The task is to find the number of layers that brings the ionisation energy of MoSe2 (P6_3/mmc) to 5.25 eV. A deviation of up to 0.01 eV is accepted. We use r2SCAN+rVV10 in the unnamed plane-wave code. We can compute results at 1, 2, 3 and 4 layers, and at no other setting.

The search begins at 3 layers, with a result of 5.28 eV.

The value is too high. A single run gives no direction, so we try 1 layer. The result is 5.58 eV.

The value moved away from the target. We try the other direction, at 4 layers. It yields 5.25 eV.

This is within the tolerance, and the search ends.